Calculations with MACE-MPA-0+D3(BJ) in MACE are used to find the share of Se replaced by S at which In2CdSe4 (I-4) has a volume per atom of 27.89 Å³, to within 0.20 Å³. No settings other than 0, 25, 50, 75 and 100 % were considered in the runs.

The search is started at 0 %, which gives 28.74 Å³.

Since the value at the extreme setting was already too high, the search is limited to the settings on one side. 25 % is tried next and gives 27.93 Å³. This result lies within the tolerance, so no further runs are made.